# CrCoS2Br2 (single layer): finding the strain along a shortest lattice vector under uniaxial stress that gives a chosen film height

For CrCoS2Br2 (single layer), the film height depends on the strain along a shortest lattice vector under uniaxial stress. Runs with PBEsol in VASP 6.6.1 are used to find where it equals 5.807 Å, within 0.006 Å. The settings open to calculation are -2, -1, 0, +1 and +2 %.

A first calculation at -1 % gives 5.776 Å.

This is too low. One run does not show which way to go, so a second run follows at +1 %. It gives 5.720 Å.

A straight line through the last two runs reaches the target at about -2.1 %. The nearest available setting is -2 %, and it gives 5.804 Å.

The tolerance is satisfied. The search therefore ends.

The complete sequence of runs is given in the table that follows. Each row corresponds to one run, in chronological order.

| strain (%) | height (Å) |
|---|---|
| -1 | 5.776 |
| 1 | 5.720 |
| -2 | 5.804 |